## Tuning the Young's modulus of LaS (rock salt) by pressure

We searched for the pressure that brings the Young's modulus of LaS (rock salt) to 121 GPa within 1 GPa, calculating each setting with PBEsol in VASP 6.6.1. The available runs are restricted to 0, 2, 4 and 6 GPa, and intermediate settings were not computed.

At 0 GPa, the starting point, the result is 112 GPa. With the first run at an extreme setting giving too low a value, there was only one way to go, and 2 GPa was run next, giving 117 GPa. A linear estimate from the last two runs points to about 3.6 GPa. We used 4 GPa, as near to this as possible, and found 121 GPa. This lies within the tolerance around the target of 121 GPa, so the search ends after three runs.